The question is which of 9 crystals of space group I4/mcm has an effective electron mass of 0.32 mₑ, within 0.02 mₑ. I calculate the effective electron mass with PBE in VASP, one candidate at a time.

We already have the minimum direct gap for every candidate from earlier calculations. They are:

```
candidate  minimum direct gap (eV)
CsBa2Br5                      4.41
YAlO3                         3.70
GaInO3                        0.41
Ba4NaSb3O                     0.93
LiInTe2                       0.58
LaAlO3                        3.68
ScBiO3                        1.27
LuGaO3                        3.65
LaLuO3                        3.02
```

I let earlier results for crystals of space group I4/mcm guide the choice. In those, the effective electron mass is mostly larger where the minimum direct gap is larger.

I start with YAlO3, which gives 0.65 mₑ. The value is too high. Next is ScBiO3, with a smaller minimum direct gap of 1.27 eV, and it gives 0.31 mₑ. That is within the tolerance, so this is the crystal the search was for.